Using SevenNet-0 in SevenNet, I calculate the minimum optical phonon frequency of 17 crystals of space group R3 one by one until one comes to 115.84 cm⁻¹, within 4.00 cm⁻¹. From earlier calculations I already know the bulk modulus of every candidate:

```
candidate	bulk modulus (GPa)
ZrTiMn2O6	133.44
ZnPdPb2O6	104.36
Li2TaNbSe6	33.85
Sc2RuBiO6	131.04
YScAlInO6	128.63
GaInSn2O6	139.72
Cd2SiGeO6	151.81
Mg2ZrSiO6	142.96
CsInPb2F6	16.72
In3AsO6	98.04
LiGaSn2O6	132.54
Na2TaNbO6	111.14
Li7HfO6	76.53
MgZnSi2O6	178.47
Sc2TiBiO6	131.08
AlInO3	144.81
Al3BiO6	159.33
```

I choose the candidates using a trend from earlier results: among crystals of space group R3, the minimum optical phonon frequency is mostly higher where the bulk modulus is higher.

My first calculation is for In3AsO6, which gives 76.28 cm⁻¹. Since the value is too low, I move to Mg2ZrSiO6, whose bulk modulus is higher at 142.96 GPa. The result is 181.50 cm⁻¹. From a linear estimate through the last two results, I expect the target near a bulk modulus of 114.93 GPa. The closest remaining candidate is Na2TaNbO6, at 111.14 GPa. It yields 72.79 cm⁻¹. I draw a straight line through the last two points and read off a bulk modulus of about 123.74 GPa. Among those left, YScAlInO6 (128.63 GPa) is nearest, and I get 118.90 cm⁻¹. So this crystal is the one I wanted, and I stop here.